**Screening crystals of two elements for a target minimum direct gap**

Which of 11 crystals of two elements has a minimum direct gap within 0.100 eV of 2.071 eV? Candidates are calculated one by one with AK13 in VASP. The calculations use geometries relaxed earlier with r2SCAN.

Known values of mean atomic mass for all candidates are listed here.

\begin{tabular}{lrr}
\hline
candidate & structure & mean atomic mass (u) \\
\hline
ZnTe & P6\_3mc & 96.5 \\
Ga2S3 & Cc & 47.1 \\
HgS & R3m & 116.3 \\
Si7C & Pmm2 & 26.1 \\
InP & zinc blende & 72.9 \\
Si7Sn & Pmm2 & 39.4 \\
SiC & R3m & 20.0 \\
SiC & zinc blende & 20.0 \\
BaP & P-6m2 & 84.2 \\
ZnS & P6\_3mc & 48.7 \\
SiC & P4\_2/mnm & 20.0 \\
\hline
\end{tabular}

The candidates are crystals of two elements. For such crystals of two elements, earlier results link a higher mean atomic mass with a smaller minimum direct gap in most cases. The choice relies on this link. The first candidate is SiC (R3m), with a minimum direct gap of 4.006 eV. Since the value is above the target, a crystal with a higher mean atomic mass is chosen next. This is InP (72.9 u), which gives 1.700 eV. Since the value is below the target, a crystal with a lower mean atomic mass is chosen next. This is ZnS (48.7 u), which gives 3.750 eV. The search ends without a match. Judging from the results so far and the rule guiding the search, the wanted crystal should have a mean atomic mass between 48.7 u and 72.9 u, but none of the remaining candidates falls in that range. The closest result was that of InP, at 1.700 eV.